The aim here is to find the biaxial strain in its plane at which AlGaIn4Te3Se3 (single layer) has a band gap of 2.229 eV, to within 0.030 eV. The runs were done with r2SCAN in GPAW. Calculations are available only at the following settings: -1.5, -0.75, 0, +0.75 and +1.5 %.

At 0 %, the starting point, the result is 1.926 eV.

That is too low, and one run alone does not show which way to move, so a second run was made at +0.75 %. It gives 1.779 eV.

From the last two runs, a linear estimate places the target at about -1.55 %. At -1.5 %, the closest available setting, the result is 2.228 eV.

This is within the tolerance of the target, so the search stops here after three runs.